Finding the pressure that gives Ga3InSe3S (P3m1) a wanted mean nearest-neighbour distance

The task: find the pressure at which Ga3InSe3S (P3m1) has a mean nearest-neighbour distance of 2.4505 Å, to within 0.0020 Å. Each run is a PBE+D3(BJ) calculation in VASP 6.6.1. Keep in mind that runs can be done at 0, 1, 2, 3 and 4 GPa and nowhere in between.

A first run at 0 GPa gives 2.4897 Å. Because pressure usually brings the atoms closer together, a value that is too high points to 2 GPa. That run gives 2.4695 Å. From the last two runs, a linear estimate puts the target at about 3.9 GPa. At 4 GPa, the nearest available setting, the result is 2.4514 Å. The result is within the tolerance, so no more runs are needed. The search took three runs.